At which strain along [100] under uniaxial stress does the transverse strain of Si3Ge (C2/m) reach -0.207 %, within 0.030 %? Runs with MACE-MPA-0 in MACE answer this. Only the settings -1.5, -0.75, +0.75 and +1.5 % are available for calculation, and no values in between can be run.

The first run, at +0.75 %, gives -0.151 %.
It is known that a crystal that is stretched in one direction usually shrinks across it. Because the current value is too high, the next run used +1.5 % and obtained -0.300 %.
No available setting meets the tolerance. The target of -0.207 % falls between the results of the adjacent settings +0.75 % and +1.5 %, with +0.75 % the closer at -0.151 %. By linear interpolation the target would be reached at about +1.03 %.